In this part I wanted to find out which of 15 crystals of space group C2/m has a Young's modulus of 112.0 GPa, within 10.0 GPa. I calculated the Young's modulus for one candidate at a time with PET-OMAD-S in UPET.

For each candidate, the formation energy is known from earlier calculations, as shown in the following table.

```
candidate,formation energy (eV/atom)
MgAu2SnSe4,-0.331
Hf3Ti2WN6,-1.610
Li4Sc2TaNbS8,-1.495
LaAg2PS4,-0.612
AlCuAg,-0.088
Hf8C3N3,-1.302
Sc7InN8,-1.800
NbW2Mo,-0.041
HfWN2,-0.977
Ta4Nb2N3,-1.085
Sc2Al3GaN6,-1.362
MgGeC2N4,-0.211
CaMg2C3N6,-0.772
SiGeSn2,0.099
Al3Cu,-0.041
```

Earlier results for crystals of space group C2/m show that those with a higher formation energy mostly have a lower Young's modulus. I used this to guide my choice.

1. The first candidate I calculated was Sc2Al3GaN6, and its Young's modulus came out as 372.3 GPa.
2. Because the result was too high, I looked for a higher formation energy and chose AlCuAg at -0.088 eV/atom. I got 111.6 GPa.

That meets the target of 112.0 GPa within the tolerance, so this is the crystal I wanted, found after two runs.